Finding the biaxial strain in the (0001) plane at which AlPO4 (P6_422) reaches a target volume per atom

The volume per atom of AlPO4 (P6_422) should come to 14.148 Å³, within 0.020 Å³. Calculations in VASP with PBEsol show at which biaxial strain in the (0001) plane this happens. Runs are possible only at -2, -1, 0, +1 and +2 %.

A run at 0 % opens the search with 14.380 Å³.
The current result is too high. It is known that stretching a crystal usually gives it more volume. This points to −1 %, which gives 14.271 Å³.
The linear estimate from the last two runs is about −2.1 %. We run at −2 %, the closest available setting, and get 14.152 Å³.
With this result inside the tolerance, the search ends. It takes three runs in all.